## Finding the share of Zn replaced by Mg that gives Zn4Cd4Te5Se3 (Pm) a chosen formation energy

The goal here is to find the share of Zn replaced by Mg at which Zn4Cd4Te5Se3 (Pm) has a formation energy of -0.86 eV/atom, within 0.02 eV/atom. We answer this with r2SCAN, using VASP. The runs can only be made at the following settings: 0, 25, 50, 75 and 100 %.

We start at 25 %. This gives -0.70 eV/atom. The result lies too high. One point alone does not show the trend, so we add a run at 75 %, which yields -0.83 eV/atom. We are closer now, but not yet there. Going further in the same direction, to 100 %, yields -0.91 eV/atom. Since 75 % and 100 % are neighbours and their results bracket -0.86 eV/atom without either being close enough, no setting satisfies the tolerance. We report 75 % as the closest, with -0.83 eV/atom, and note that linear interpolation gives about 84 % for the target.